## Finding the share of Mo replaced by Nb that sets the film height of MoO2 (single layer)

This search finds the share of Mo replaced by Nb for which the film height of MoO2 (single layer) equals 2.370 Å within 0.005 Å. Calculations: optB88-vdW, CP2K. We can only run the calculations at 0, 25, 50, 75 and 100 %.

A first calculation at 0 % returns 2.461 Å.

After a first run at the end of the range that came out too high, only one direction is left. 50 % gives 2.401 Å.

A linear estimate from the last two runs points to about 76 %. We run the nearest setting, 75 %, and get 2.393 Å.

Still short of the target. We go on to 100 %, which gives 2.369 Å.

That matches 2.370 Å within the tolerance, and the search is done.